# Searching crystals of space group Pm that contain sulfur for a chosen shear modulus

The target is a shear modulus of 18.77 GPa, within 1.00 GPa. The candidates are 13 crystals of space group Pm that contain sulfur. One candidate at a time is calculated with MACE-MPA-0 in MACE.

Earlier calculations provide the mean nearest-neighbour distance for all candidates. The table gives them.

```
candidate,mean nearest-neighbour distance (Å)
Mg8TeSeS6,2.502
Ga4Te2SeS,2.486
Na10In2Se7S,2.751
Zn4TeSe2S,2.451
K2Y2SO3,2.484
ZrSi4Sn3S2O14,1.747
Cd2Sn2SeS3,2.802
Nb3V3S8,2.403
Ca4Zr3HfS12,2.588
Cd2Pb2Te2SeS,2.761
MgZnCd2S3O,2.254
Sn2Pb2Te2SeS,3.009
MgZnCd2SO3,2.112
```

Among crystals of space group Pm that contain sulfur, a larger mean nearest-neighbour distance mostly goes with a lower shear modulus. This rule comes from earlier results. It is used to pick the next candidate.

The calculation for Sn2Pb2Te2SeS comes first. Its shear modulus is 14.27 GPa. The result falls short. Next comes Cd2Sn2SeS3, with a smaller mean nearest-neighbour distance of 2.802 Å. The calculation gives 19.18 GPa. With this result the search is complete after two runs. This crystal is the answer.